Calculations with rigid-ion Morse in LAMMPS 22 Jul 2025 determine which biaxial strain in the (0001) plane brings the mean nearest-neighbour distance of MgZnO2 (P3m1) to 1.9621 Å, within 0.0010 Å. For this search, runs are limited to -4.5, -3, -1.5 and 0 %.

At -4.5 %, the first calculation yields 1.9454 Å. -1.5 % is chosen next because the value so far is too low and stretching a crystal usually moves its atoms apart. It gives 1.9622 Å. This meets the target of 1.9621 Å within the tolerance, and the search is complete after two runs. By interpolation, the value would equal 1.9621 Å exactly at about -1.52 %.